Among 11 crystals of space group C222, one with a band gap of 3.462 eV, within 0.200 eV, is sought. Each candidate gets a separate r2SCAN calculation in VASP. All calculations use structures previously relaxed with PBE.

The candidates and their known mean atomic masses:

```
candidate  mean atomic mass (u)
AuPdSn8                  125.31
Ge2CO6                    28.14
ZrHf2TiO8                 52.01
ZrHf2NbO8                 55.76
Ta2NbGe6                  98.95
Zr3TiO8                   37.46
Ge2Se6C                   70.12
ZrHf2GeO8                 54.07
AuHgSn8                  134.72
TaNbCr2O8                 42.15
Hf2GeO6                   58.40
```

Earlier results for crystals of space group C222 show that a higher mean atomic mass mostly goes with a smaller band gap. This guides the choice.

The search starts with AuPdSn8, which gives 0.000 eV.

The value falls short of the target, which points to a lower mean atomic mass. Ge2Se6C, with 70.12 u, gives 0.000 eV.

This is too low, so the next candidate has a lower mean atomic mass: Zr3TiO8, at 37.46 u. It gives 3.314 eV.

The target is met by Zr3TiO8, at 3.314 eV, after three runs.